For Sr2H2BrCl (P4mm), we ask which pressure gives a volume per atom of 19.9 Å³, with a tolerance of 0.2 Å³, and answer it with PBEsol runs in SIESTA. Runs can be performed at 0, 4, 8, 12 and 16 GPa, but not at any intermediate setting.

We start at 4 GPa, which gives 18.4 Å³. The value we have is too low, and pressure lowers the volume per atom. This places the next run at 0 GPa, which returns 20.0 Å³. That result meets the target of 19.9 Å³ within the tolerance, and we stop after two runs.